Setting the mean nearest-neighbour distance of NaCl (rock salt) by variation of share of Na replaced by Li

Using rev-vdW-DF2 in CP2K, runs on NaCl (rock salt) are made at several values of share of Na replaced by Li until the mean nearest-neighbour distance comes to 2.638 Å, within 0.010 Å. Calculations could be carried out only at the following settings: 0, 25, 50, 75 and 100 %.

A first calculation was made at 25 %. It gave 2.775 Å. As the value is too high and the direction is not yet known, a second point was calculated at 75 %. The result was 2.644 Å. The target is thus met within the tolerance, and the search concludes.